The goal is the pressure that brings the volume per atom of AlGaO3 (Cm) to 9.873 Å³, within 0.020 Å³. We calculate with PBEsol in VASP 6.6.1. For this question, the data set offers runs at 0, 1.5, 3 and 6 GPa and nowhere else.

A first run at 3 GPa returns 9.842 Å³. So far the result is too low. Because pressure lowers the volume per atom, the next run uses 0 GPa and obtains 10.002 Å³.

Runs at 0 GPa and 3 GPa lie on either side of the target. The next run, at 1.5 GPa between them, returns 9.921 Å³. Between 1.5 GPa and 3 GPa the result passes the target of 9.873 Å³, but both values stay outside the tolerance and no further setting is available. The best result is 9.842 Å³, at 3 GPa. A straight line through the two results reaches the target at about 2.4 GPa.